Setting the lattice parameter a of CoNiRu2Si8 (R3m) by pressure

This memo tracks a search on CoNiRu2Si8 (R3m). The pressure is varied until the lattice parameter a is 3.80 Å within 0.01 Å. All runs use PBE in VASP 6.6.1. Results can be obtained only for 0, 4, 8 and 12 GPa.

We begin at 8 GPa and get 3.77 Å. Current result: too low. From physics, pressure usually shortens the lattice parameters. So the search moves to 4 GPa. Result: 3.80 Å. This is within the tolerance. The search ends after two runs.